Using PBE in Quantum ESPRESSO 7.5, we calculate the band gap of 16 films that contain gallium one by one until one reaches 2.16 eV within 0.08 eV. Previous calculations supply the mean nearest-neighbour distance for each candidate, listed here.

| candidate | crystal structure | film | mean nearest-neighbour distance (Å) |
|---|---|---|---|
| Al3Ga2As3P2(100) | Imm2 | 4.0 Å | 2.352 |
| K3GaP2(110) | C2/c | 21.8 Å | 2.725 |
| BaGaCuP2(100) | I-4m2 | 5.9 Å | 2.500 |
| Ga2O3(110) | C2/m | 9.0 Å | 1.858 |
| TiGaSb(100) | Fdd2 | 4.0 Å | 2.635 |
| Li2La3Ga4(10-11) | – | 9 Å, Li at the surface | 2.794 |
| Ga4In2AsP4N(100) | – | 8 Å, N at the surface | 2.276 |
| GaInAsP(11-20) | P3m1 | 6.2 Å | 2.440 |
| GaAlN2(100) | Pmn2_1 | 7.9 Å | 1.868 |
| Ga5As3P2(11-20) | R3m | 4.0 Å | 2.373 |
| Ga2BiSb(11-20) | R3m | 6.7 Å | 2.716 |
| AlGaO3(100) | C2/m | 15.7 Å | 1.846 |
| Al2Ga3P5(11-20) | R3m | 7.8 Å | 2.354 |
| ScGaN2(11-20) | P3m1 | 10.2 Å | 1.965 |
| GaCo(110) | CsCl type | 16.3 Å | 2.461 |
| LiGaO2(110) | P4/mmm | 4.2 Å | 1.972 |

Earlier work on films that contain gallium shows the band gap mostly falling as the mean nearest-neighbour distance rises, so candidates with a larger mean nearest-neighbour distance are expected to have a smaller band gap.

Al2Ga3P5(11-20) comes first and gives 1.35 eV. The value falls short, so we move to LiGaO2(110), with a smaller mean nearest-neighbour distance of 1.972 Å. It returns 1.24 eV. Against expectation from the mean nearest-neighbour distance, the value for LiGaO2(110) lies further from the target. We carry on with the search. Since the value lies below the target, we choose a smaller mean nearest-neighbour distance and calculate AlGaO3(100) (1.846 Å), which gives 2.67 eV. From a linear estimate, the target lies at a mean nearest-neighbour distance of about 1.891 Å. Among the candidates left, GaAlN2(100) is closest with 1.868 Å, giving 2.12 eV. This crystal is the one the search looks for, so it ends here.